At which strain along [0001] under uniaxial stress does the band gap of Al2GaInO6 (R3) come to 4.655 eV, within 0.008 eV? Calculations with HSE06@PBE, run in GPAW, are used to settle this. Before these calculations, the crystal structures had been relaxed with a different method, PBE. No runs can be made between the listed settings, which are -1.6, -0.8, 0, +0.8 and +1.6 %.

Starting at 0 %, the workflow obtains 4.612 eV. As the result is too low and the direction of change is not yet known, the workflow tries -1.6 % next and obtains 4.671 eV. Drawing a straight line through the two most recent results puts the target near -1.17 %, so the next run uses the closest available setting, -0.8 %, and obtains 4.651 eV. With this, the target of 4.655 eV is met within the tolerance, and no further runs are needed.